Calculations with PET-OMat-S in UPET are run on one candidate at a time to find which of 12 crystals of space group P4/nmm has a mean nearest-neighbour distance of 2.582 Å, within 0.030 Å.

The candidates are listed below with their mean atomic mass, which is already known.

| candidate | mean atomic mass (u) |
|---|---|
| TiPd | 77.1 |
| InFe2Co4Ge | 66.9 |
| Sn2TeSe | 111.0 |
| TiMnCo4Sn2 | 72.0 |
| FeS | 44.0 |
| ZrSO | 46.4 |
| NiRhAs | 78.8 |
| NiPtAs | 109.6 |
| MgMnGe | 50.6 |
| NaScInHg | 95.8 |
| YIr2Si2 | 105.9 |
| Cd2SeS | 84.0 |

Among crystals of space group P4/nmm, a higher mean atomic mass has mostly gone with a larger mean nearest-neighbour distance in earlier results. The choice follows this.

The search starts with InFe2Co4Ge, which gives 2.503 Å. Below target. Next is TiMnCo4Sn2, whose mean atomic mass is higher, at 72.0 u. It returns 2.608 Å. This crystal is the one sought, and the search ends.